**Search over biaxial strain in its plane for a target work function of ReWMo2S8 (single layer)**

For ReWMo2S8 (single layer), the question is which biaxial strain in its plane gives a work function of 4.22 eV within 0.01 eV. Each run is a PBE calculation in Quantum ESPRESSO. The answer is limited to the computed settings, which are -2.4, -1.2, 0, +1.2 and +2.4 %.

A first calculation at 0 % yields 4.29 eV. This is too high, and one run does not show which way to go, so a second run is made at −2.4 %. It gives 4.22 eV. This satisfies the tolerance. No more settings are tried.